Locating a wanted longitudinal speed of sound among crystals that contain silicon

One candidate at a time, calculations with MACE-MPA-0+D3(BJ) in MACE determine the longitudinal speed of sound until one of 12 crystals that contain silicon gives 5.42 km/s within 0.20 km/s.

Below, the table shows the mean atomic mass of each candidate, available beforehand.

```json
[
  {"candidate": "ZnCdSiO4", "structure": "Pmma", "mean atomic mass (u)": 39},
  {"candidate": "Si7SnC8", "structure": "Cm", "mean atomic mass (u)": 26},
  {"candidate": "TiSiO4", "structure": "F-43m", "mean atomic mass (u)": 23},
  {"candidate": "SnSiO4", "structure": "I4_1md", "mean atomic mass (u)": 35},
  {"candidate": "SiGeO4", "structure": "Cmmm", "mean atomic mass (u)": 27},
  {"candidate": "Ca3SiS", "structure": "Imma", "mean atomic mass (u)": 36},
  {"candidate": "GeSiC2", "structure": "P-4m2", "mean atomic mass (u)": 31},
  {"candidate": "ZrSi3Ge2O12", "structure": "P1", "mean atomic mass (u)": 28},
  {"candidate": "Hf3SiO8", "structure": "P-43m", "mean atomic mass (u)": 58},
  {"candidate": "Ca6Si2SO", "structure": "C2/m", "mean atomic mass (u)": 34},
  {"candidate": "MgSiO3", "structure": "C2/m", "mean atomic mass (u)": 20},
  {"candidate": "ZrSiS", "structure": "P4/nmm", "mean atomic mass (u)": 50}
]
```

In earlier results for crystals that contain silicon, the longitudinal speed of sound is mostly lower when the mean atomic mass is higher. The candidates are chosen with this in mind.

Ca6Si2SO comes first and gives 5.89 km/s. Too high. A candidate with a higher mean atomic mass follows, namely Ca3SiS at 36 u, and yields 5.33 km/s. The crystal therefore fits the target, which ends the search.